# Which thickness of a film with (110) faces brings CdS (zinc blende) to the set minimum direct gap

This search looks for the thickness of a film with (110) faces that brings the minimum direct gap of CdS (zinc blende) to 1.47 eV, within 0.01 eV, using PBEsol in VASP 6.6.1. Calculations are available at 6.2, 8.2, 10.3 and 12.4 Å and at no other settings.

At 10.3 Å the result is 1.55 eV. That is too high, and one run does not show which way to go, so a second run is made at 12.4 Å. It gives 1.47 eV. Target reached within the tolerance after two runs, so no further runs are needed.